Adjusting biaxial strain in the (0001) plane to reach a chosen density in CrMoN2 (P-3m1)

Question: at which biaxial strain in the (0001) plane does the density of CrMoN2 (P-3m1) reach 8.234 g/cm³, within 0.020 g/cm³? Calculations with PBEsol in VASP are used to find out. Runs can be done only at -1, 0, +1 and +2 %.

The first setting tried is +1 %, which gives 8.119 g/cm³. Current value too low. As stretching a crystal usually lowers its density, 0 % is the setting to try now. It gives 8.238 g/cm³. This meets the target of 8.234 g/cm³. Search ends.